Finding the strain along [010] under uniaxial stress that gives Si2Ge3PbN8 (Pm) a chosen density

This search uses PET-MAD-S 1.6 in UPET to find the strain along [010] under uniaxial stress at which Si2Ge3PbN8 (Pm) reaches a density of 5.74 g/cm³ within 0.01 g/cm³. The calculations can only be run at the following settings: -3.6, -2.4, -1.2 and 0 %.

The first run, at -1.2 %, gives 5.70 g/cm³. The result so far is too low. Since stretching a crystal usually lowers its density, the next setting should lie on the side that corrects this, so we ran -3.6 %, which gave 5.79 g/cm³. Assuming the result changes linearly through the last two runs, the target lies at about -2.3 %. Using the nearest possible setting, -2.4 %, we obtain 5.74 g/cm³. That is close enough to the target of 5.74 g/cm³, and no further runs were needed. In total the search took three runs.